## Finding the biaxial strain in the (0001) plane that gives Mo2GeSnTe6 (R3) a chosen volume per atom

The target is a volume per atom of 28.908 Å³ for Mo2GeSnTe6 (R3), with a tolerance of 0.009 Å³. We vary the biaxial strain in the (0001) plane and calculate each setting with rev-vdW-DF2 in VASP 6.6.1. We can run the calculation at -1.5, -1, -0.5 and 0 %, and at no other setting.

We start at 0 % and obtain 28.994 Å³. The result so far is too high, and stretching a crystal usually gives it more volume. On that basis the search continues with -1 %, which returns 28.860 Å³.

A straight line through the last two runs reaches the target at about -0.64 %. The nearest available setting is -0.5 %, which gives 28.910 Å³. Since this is within the tolerance, we stop here.